Problem: find one of 12 crystals that contain sulfur with a longitudinal speed of sound of 2.616 km/s, allowing 0.100 km/s. Calculations use MACE-MPA-0 in MACE 0.3.16, one candidate at a time.

The candidates and their known mean atomic masses:

<table>
<tr><th>candidate</th><th>structure</th><th>mean atomic mass (u)</th></tr>
<tr><td>Ga2GeS</td><td>I-42d</td><td>61.0</td></tr>
<tr><td>CdHgS2</td><td>P4/mmm</td><td>94.3</td></tr>
<tr><td>Zn2TeS</td><td>R3m</td><td>72.6</td></tr>
<tr><td>KNa2PS4</td><td>I-42m</td><td>30.5</td></tr>
<tr><td>Li2CoSnS4</td><td>I-42m</td><td>40.0</td></tr>
<tr><td>MgZn3Cd2S6</td><td>P31m</td><td>53.1</td></tr>
<tr><td>Mg4CdS5</td><td>R3m</td><td>37.0</td></tr>
<tr><td>ZnTl2SnS4</td><td>C2/m</td><td>90.1</td></tr>
<tr><td>FeBiSO2</td><td>P4mm</td><td>65.8</td></tr>
<tr><td>ScAl2InS6</td><td>R3</td><td>40.6</td></tr>
<tr><td>LaTiSO2</td><td>P4/mmm</td><td>50.2</td></tr>
<tr><td>GeS</td><td>rock salt</td><td>52.3</td></tr>
</table>

For crystals that contain sulfur, earlier results indicate that the longitudinal speed of sound is mostly lower where the mean atomic mass is higher. The choice of candidates follows this trend. A first calculation, for FeBiSO2, yields a longitudinal speed of sound of 5.041 km/s. The result exceeds the target. We therefore choose ZnTl2SnS4, whose mean atomic mass is higher (90.1 u), and obtain 2.616 km/s. The search therefore ends with this crystal.